## CuAg5Sn2 (Pm): setting the volume per atom with the strain along [100] under uniaxial stress

At what strain along [100] under uniaxial stress does the volume per atom of CuAg5Sn2 (Pm) come to 18.66 Å³, within 0.01 Å³? Calculations with PBE in VASP answer this. The available settings are limited to -3, -1.5, 0, +1.5 and +3 %.

At -1.5 %, the first calculation yields 18.60 Å³. Our current value is too low, and stretching a crystal usually gives it more volume. The search therefore moves to 0 %, which gives 18.66 Å³. This lies within the tolerance around the target of 18.66 Å³, and the search stops after two runs.